# Finding a crystal with a given lattice parameter a among crystals of the NiAs type

The task: find one of 9 crystals of the NiAs type whose lattice parameter a is 3.4695 Å, within 0.0300 Å. We calculate candidates one by one with r2SCAN+D3(BJ) in VASP 6.6.1.

The mean atomic mass needs no new calculation. The table shows it for each candidate.

```json
[
  {"candidate": "GaTe", "mean atomic mass (u)": 98.66},
  {"candidate": "LuS", "mean atomic mass (u)": 103.52},
  {"candidate": "BeSe", "mean atomic mass (u)": 43.99},
  {"candidate": "CuTe", "mean atomic mass (u)": 95.57},
  {"candidate": "CdS", "mean atomic mass (u)": 72.23},
  {"candidate": "ZnSe", "mean atomic mass (u)": 72.18},
  {"candidate": "AuSn", "mean atomic mass (u)": 157.84},
  {"candidate": "GeC", "mean atomic mass (u)": 42.32},
  {"candidate": "CuSn", "mean atomic mass (u)": 91.13}
]
```

Earlier results for crystals of the NiAs type show that those with a higher mean atomic mass mostly have a larger lattice parameter a. We use this to guide the choice.

Candidate one is CuTe. The calculation gives 4.1724 Å.

The result lies above the target. The next candidate needs a lower mean atomic mass. We take GeC (42.32 u) and get 3.0428 Å.

Fit a straight line to the last two results. The target sits at a mean atomic mass of about 62.43 u. ZnSe, with 72.18 u, is the best match left and yields 3.7564 Å.

This is too high. So we pick a crystal with a lower mean atomic mass: BeSe, with 43.99 u. It gives 3.4904 Å.

This is within the tolerance of the target, and the search stops after four runs.